Among 14 crystals of space group Cm, the aim was to find one with a band gap of 2.833 eV within 0.100 eV. The band gap was calculated for one candidate at a time with SCAN in GPAW. All crystal structures had been relaxed with PBEsol before these calculations. The mean atomic mass was already known for every candidate and is listed below.

| candidate | mean atomic mass (u) |
|---|---|
| Si3Ge4C | 48 |
| Si5GeSnC5 | 33 |
| AlGaB2N4 | 22 |
| GaAlAs2 | 62 |
| Al5InP6 | 36 |
| Cd5PbTeSe5 | 108 |
| Al3Ga3As4P2 | 54 |
| Ni7IrSi8 | 52 |
| Sc2InBiO6 | 51 |
| Al2GaInP4 | 45 |
| In2SiGeO7 | 40 |
| Ge4Se3S5 | 57 |
| YGa5N6 | 43 |
| AlGa5N6 | 38 |

For crystals of space group Cm, previous results indicated that a higher mean atomic mass was mostly accompanied by a smaller band gap. This trend was used to choose the next candidate. A first calculation for Cd5PbTeSe5 yielded a band gap of 1.410 eV. As the last result was too low, the search moved to a lower mean atomic mass and took GaAlAs2 (62 u), giving 1.218 eV. Contrary to the expected trend, GaAlAs2 gave a value further from the target, which showed that the mean atomic mass was not the sole factor. The search was continued. Since the value fell short of the target, the next candidate had a lower mean atomic mass. This was AlGa5N6 (38 u), which gave 2.797 eV. This matched the target of 2.833 eV within the tolerance, so this crystal was the one being looked for.